Among 11 crystals that contain scandium, which one reaches a band gap of 4.59 eV, within 0.20 eV? We calculate the band gap with PBE in CP2K, candidate by candidate. We already know the mean atomic mass of every candidate. It is listed below:

| candidate | structure | mean atomic mass (u) |
|---|---|---|
| CaSc2HfO6 | R3 | 40.4 |
| ScInO3 | cubic perovskite | 41.6 |
| ScTaNb2Re2 | Imm2 | 130.7 |
| Sc3AlInN5 | Imm2 | 34.7 |
| MgScS2I | I-4m2 | 52.1 |
| YSc2GaN4 | P2/m | 38.1 |
| LaSc2F9 | Cmmm | 33.3 |
| Sc5Ga2InN8 | P1 | 36.9 |
| YSc2Ga3N6 | C2/m | 39.3 |
| Sc2P3H3O9 | P6_3/m | 19.4 |
| Rb2KScH6 | Fm-3m | 26.1 |

The trend holds within crystals that contain scandium. Earlier results link a higher mean atomic mass to a smaller band gap in most cases. So the mean atomic mass guides the choice. The search begins with MgScS2I, which gives 1.93 eV. The last result is too low. So the next candidate has a lower mean atomic mass: Sc2P3H3O9, at 19.4 u. It gives 4.53 eV. This is the crystal we were looking for. Its result matches the target, 4.59 eV.